Adjustment of pressure for a prescribed band gap of ZrSnSeS3 (P3m1)

For ZrSnSeS3 (P3m1), the pressure is to be found at which the band gap equals 0.20 eV to within 0.01 eV. The question is answered by calculations with LDA, using Quantum ESPRESSO 7.5. All calculations were performed on structures previously relaxed with PBE+D3(BJ). No settings other than 0, 1.5, 3 and 4.5 GPa were considered in the calculations.

At 1.5 GPa, the first run yields 0.28 eV. The result lies above the target. To find the direction, a second run is performed at 3 GPa, which yields 0.22 eV. The last step did not go far enough, although in the right direction. The next run is made at 4.5 GPa, yielding 0.16 eV. No setting met the tolerance. The target 0.20 eV lies between the results for the neighbouring settings 3 GPa and 4.5 GPa, but neither result falls within the tolerance. The closest result, 0.22 eV, was obtained with 3 GPa. A linear interpolation between the two results reaches the target at about 3.5 GPa.